# A target Young's modulus among crystals that contain gallium

Among 13 crystals that contain gallium, we look for a Young's modulus of 269.92 GPa with a tolerance of 8.00 GPa. The Young's modulus of each candidate is calculated with PET-OMAD-S in UPET 0.3.1, one at a time. Earlier calculations give the formation energy of each candidate, as listed below.

```
candidate,structure,formation energy (eV/atom)
Sc2GaC2,I4/mmm,-0.439
Y2ScGaN4,R-3m,-1.439
Ga5SbAsP3,R3m,-0.288
GaInB2N4,P3m1,-0.247
GaInSb2,Ima2,-0.084
Sc2GaN3,I4/mmm,-1.409
Y2GaSn2As,Amm2,-0.689
ScGa3In2N6,P3m1,-0.535
GaCu2BTe4,I-4,-0.014
GaAlN2,P-4m2,-1.041
AlGaSe3,R3c,-0.597
AlGaInSb3,Imm2,-0.096
ScGaIn2N4,R-3m,-0.443
```

To decide which candidate to try, we use what is known about crystals that contain gallium. Earlier results show that those with a higher formation energy mostly have a lower Young's modulus.

Starting with GaCu2BTe4, we obtain 77.21 GPa. The value is short of the target, so a crystal with a lower formation energy comes next. For GaAlN2, with -1.041 eV/atom, the result is 269.11 GPa. This matches the target of 269.92 GPa within the tolerance, so this crystal is the one we are looking for.